For TaWMoN3 (R3), which strain along [0001] under uniaxial stress brings the mean nearest-neighbour distance to 2.183 Å? We accept a result within 0.001 Å. Calculations are done with r2SCAN, using VASP 6.6.1. Only -0.75, 0, +0.75 and +1.5 % can be used as settings.

At 0 %, the first run gives 2.186 Å.

The value so far is too high. Since stretching a crystal usually moves its atoms apart, the next setting is -0.75 %. It gives 2.183 Å.

At -0.75 % we get 2.183 Å. This is within the tolerance, so the search ends here after two runs.